The question for BN (P6_3/mmc) is at which pressure its density reaches 2.58 g/cm³, within 0.01 g/cm³. We answer it with LDA calculations in CP2K 2026.2. The settings available for runs are 0, 1.5, 3 and 4.5 GPa, and only those.

The first run, at 0 GPa, gives 2.35 g/cm³. So far the result is too low. We know that pressure raises the density, so that points to 3 GPa as the next setting. It gives 2.52 g/cm³. A straight line through the last two runs reaches the target at about 4.1 GPa. The nearest available setting is 4.5 GPa, which gives 2.58 g/cm³. Close enough to the target of 2.58 g/cm³, so we are done after three runs.